Tuning the Young's modulus of Ca3AsBr3 (Pm-3m) by share of Ca replaced by Sr

At which share of Ca replaced by Sr does the Young's modulus of Ca3AsBr3 (Pm-3m) come to 49 GPa, within 1 GPa? We answer this with calculations using PBEsol in CP2K. The setup permits runs at 0, 33.3, 66.7 and 100 %. No intermediate or further settings enter the calculation.

At 66.7 %, the first calculation yields 52 GPa. We are above the target and do not yet know the direction, so we probe 0 %. The result is 60 GPa.

A straight line through the two latest runs points to about 92 %. The closest available setting, 100 %, returns 49 GPa. The value falls within the tolerance. We stop the search.